We search for the strain along [010] under uniaxial stress that brings the Fermi velocity of MnFeNiPd (Pmmm) to 3.16 ×10⁵ m/s. The tolerance is 0.01 ×10⁵ m/s. All runs use PBE in GPAW 26.7.0. The runs are limited to -2, -1, 0, +1 and +2 %.

We start at 0 %. The result is 3.10 ×10⁵ m/s. The value is below the target. The direction is not yet known, so a second run follows at -2 %. It gives 3.16 ×10⁵ m/s. This is within the tolerance of the target, 3.16 ×10⁵ m/s. The search ends here, after two runs.